## Setting the mean nearest-neighbour distance of BaCaTi2O6 (Fm-3m) through the choice of biaxial strain in the (111) plane

Find the biaxial strain in the (111) plane for which the mean nearest-neighbour distance of BaCaTi2O6 (Fm-3m) is 2.1220 Å, to within 0.0010 Å. The mean nearest-neighbour distance comes from PBEsol calculations in Quantum ESPRESSO. The available settings are -1.5, -0.75, 0, +0.75 and +1.5 %. There are no runs at any other setting.

The first run is at 0 % and gives 2.1202 Å.

We know that stretching a crystal usually moves its atoms apart. With the current value too low, that points to +0.75 %, and the run there gives 2.1252 Å. So the target of 2.1220 Å is bracketed by the neighbours 0 % and +0.75 %, yet both fall outside the tolerance. That ends the search with no setting found. 0 % is closest, giving 2.1202 Å. On a straight line between the two, the target would sit at about +0.27 %.